# Finding a crystal with a chosen electron affinity among films with (001) faces

Using PBE0@PBE calculations in GPAW 26.7.0, one crystal at a time, we look among 13 films with (001) faces for an electron affinity of 1.9 eV, within 0.1 eV. Before these calculations, the structures were relaxed with PBE, a different method. The table below lists, for each candidate, the band gap obtained in earlier calculations.

```json
[
  {"candidate": "SrMoO4(001)", "crystal structure": "I4_1/a", "film": "12.2 Å", "band gap (eV)": 6.21},
  {"candidate": "ZnP2O6(001)", "crystal structure": "C2/c", "film": "9.5 Å", "band gap (eV)": 5.17},
  {"candidate": "SnS2(001)", "crystal structure": "Fd-3m", "film": "13.2 Å", "band gap (eV)": 2.41},
  {"candidate": "LaNbO4(001)", "crystal structure": "I4_1/a", "film": "8.8 Å", "band gap (eV)": 6.67},
  {"candidate": "TlBr(001)", "crystal structure": "rock salt", "film": "6.8 Å", "band gap (eV)": 4.60},
  {"candidate": "PbS(001)", "crystal structure": "rock salt", "film": "6.0 Å", "band gap (eV)": 2.94},
  {"candidate": "BaSrS2(001)", "crystal structure": "–", "film": "12 Å, Ba at the surface", "band gap (eV)": 3.92},
  {"candidate": "KNaTe(001)", "crystal structure": "Pnma", "film": "4.7 Å", "band gap (eV)": 3.20},
  {"candidate": "KF(001)", "crystal structure": "rock salt", "film": "8.1 Å", "band gap (eV)": 7.75},
  {"candidate": "SrI2(001)", "crystal structure": "Pnma", "film": "4.3 Å", "band gap (eV)": 5.25},
  {"candidate": "Si(001)", "crystal structure": "Cmcm", "film": "6.4 Å, H-capped", "band gap (eV)": 2.02},
  {"candidate": "SrMgS2(001)", "crystal structure": "–", "film": "12 Å, Mg at the surface", "band gap (eV)": 3.33},
  {"candidate": "SiGe(001)", "crystal structure": "C2/m", "film": "10.2 Å, H-capped", "band gap (eV)": 2.50}
]
```

For films with (001) faces, earlier results indicate that band gap and electron affinity mostly run against each other. A larger band gap tends to mean a smaller value of electron affinity, and we let this steer the search.

The first candidate is KF(001), and its electron affinity comes out as 0.4 eV. Since the result is too low, we choose SrI2(001), whose band gap of 5.25 eV is smaller. The calculation gives 2.2 eV. This is too high, so we turn to a crystal with a larger band gap: SrMoO4(001), whose band gap is 6.21 eV. It gives 2.6 eV. The result for SrMoO4(001) moved away from the target, against the rule of thumb, so the band gap is not all that counts. We continue the search. Since the result is too high, we choose LaNbO4(001), whose band gap of 6.67 eV is larger. The calculation gives 1.8 eV. With this result the search ends, since the crystal matches the target of 1.9 eV.